## Finding the isotropic strain at which Cu2ZnSnS4 (I-4) reaches a target shortest interatomic distance

At which isotropic strain does the shortest interatomic distance of Cu2ZnSnS4 (I-4) reach 2.27 Å, within 0.01 Å? Calculations with PBEsol in the unnamed plane-wave code answer this. Runs can only be done at 0, +0.75, +1.5, +2.25 and +3 %. Nothing in between is available.

A first run at +2.25 % gives a value of 2.33 Å. We know that stretching the lattice lengthens the bonds. With the value so far too high, the next setting to try is +0.75 %. It gives 2.29 Å.

A straight line through the two latest runs crosses the target at about 0.00 %. The run at 0 %, nearest to this, gives 2.27 Å. That is close enough to the target of 2.27 Å, so the search stops here after three runs.